In this example we had 11 crystals of space group P-4m2 and wanted to find one with a volume per atom of 14.624 Å³, within 0.500 Å³. We calculated the volume per atom with r2SCAN in VASP 6.6.1, one candidate at a time.

Before starting, we collected the known mean atomic mass of each candidate in a table.

```
candidate  mean atomic mass (u)
Ti2CuSb3                     87
InB3P4                       34
HfTiS4                       59
In2SbP                       96
GePb4C3                     117
GaIn3N4                      59
ScGaCdC2                     50
TaVO4                        49
HfTiSe4                      90
HfTiO4                       48
TiV3Mo8                      81
```

Among crystals of space group P-4m2, a higher mean atomic mass had mostly gone together with a larger volume per atom in earlier results. This pattern helped us decide which candidate to try.

As the first candidate we took In2SbP. The result was 30.227 Å³. Since the value was too high, the next candidate needed a lower mean atomic mass. We took InB3P4 (34 u), which gave 14.482 Å³. This crystal met the target of 14.624 Å³ within the tolerance, so we stopped.